The aim here is to find the biaxial strain in the (100) plane at which the volume per atom of Ba3Cd2As4 (C2/m) reaches 30.58 Å³, within 0.04 Å³. Calculations with PBE in GPAW provide the answer. Runs are available at -1, -0.5, 0, +0.5 and +1 % and at no other settings.

At -1 %, the opening run comes out at 30.11 Å³.

It is known that stretching a crystal usually gives it more volume. Since the value found so far is too low, the search shifts accordingly to 0 %, where the result is 30.56 Å³. That falls inside the tolerance, which brings the search to a close.